The question here is at which pressure the maximum zone-centre phonon frequency without LO shift of InCuO2 (R-3m) reaches 716.8 cm⁻¹, within 2.0 cm⁻¹. We'll answer it with LDA calculations in SIESTA 5.4.2. The runs are limited to 0, 1.5, 3 and 6 GPa, with nothing in between.

First try: 0 GPa, which gives 686.1 cm⁻¹. Here the first run already used the outermost setting and landed too low. With only one side left to try, we take 1.5 GPa, and the result is 695.1 cm⁻¹. The linear estimate from the last two runs puts the target at about 5.1 GPa. At 6 GPa, the nearest option, we get 717.6 cm⁻¹. That lands inside the tolerance around the target of 716.8 cm⁻¹, so we stop.

Here is the whole sequence of runs, first to last.

| pressure (GPa) | max. phonon at Γ, no LO shift (cm⁻¹) |
|---|---|
| 0 | 686.1 |
| 1.5 | 695.1 |
| 6 | 717.6 |